The question is which of 11 films that contain arsenic has an ionisation energy of 5.61 eV, within 0.03 eV. The ionisation energy is calculated with r2SCAN in VASP, one candidate at a time.

From earlier calculations we already know the mean nearest-neighbour distance of each candidate:

```
candidate          crystal structure    film  mean nearest-neighbour distance (Å)
GaInAsN(11-20)                  P3m1   3.8 Å                                2.031
AlGaSbAs(11-20)                  R3m   4.2 Å                                2.453
Ga2InAsP2(010)                    Cm   4.0 Å                                2.347
GaIn2Sb2As(11-20)               P3m1   4.4 Å                                2.612
Ga3In2As5(010)                    Cm   8.2 Å                                2.477
CaAs(10-10)                    P-62m   4.5 Å                                2.685
Ga6SbAs5(10-10)                 P31m  18.2 Å                                2.456
In3Sb2As(010)                   Imm2  13.5 Å                                2.711
AlGa2As2P(010)                  Imm2  11.9 Å                                2.384
GaIn2AsP2(010)                  Imm2   6.1 Å                                2.455
AlInAsP(100)                  Pmn2_1   6.1 Å                                2.408
```

What helps in picking candidates is that, for films that contain arsenic, earlier results mostly pair a larger mean nearest-neighbour distance with a lower ionisation energy.

I started with AlGaSbAs(11-20), which gives 5.43 eV. That is too low, so the next candidate should have a smaller mean nearest-neighbour distance: AlInAsP(100), with 2.408 Å. It gives 5.63 eV. So this crystal is the one, found after two runs.